This search determines the share of Ca replaced by Mg that brings the volume per atom of CaCN2 (R-3m) to 11.88 Å³, within 0.20 Å³. Calculations use PBEsol and are performed in VASP. Runs are available only at the following settings: 0, 33.3, 66.7 and 100 %.

First run: setting 100 %, result 10.82 Å³.
The first run used a setting at one end of the available range and gave a value below the target. Only settings on one side remain. The next run uses 66.7 % and gives 11.87 Å³.
The search is terminated: the tolerance is satisfied after two runs.